The share of Ge replaced by Sb required for the density of states near the Fermi level of Ge3C (C2/m) to reach 0.128 states/eV per atom, within a tolerance of 0.004 states/eV per atom, is located by a series of PBE runs in the unnamed code. Calculations were restricted to 0, 3.33, 8.33 and 16.67 %.

The search is started at 8.33 %, where 0.166 states/eV per atom is obtained. A value above the target is obtained, so a second point is required to establish the trend. At 0 %, 0.102 states/eV per atom results. A linear estimate from the last two runs places the target near 3.4 %, so the closest available setting, 3.33 %, is used next and yields 0.131 states/eV per atom. The tolerance is therefore satisfied, and the search was completed after three runs.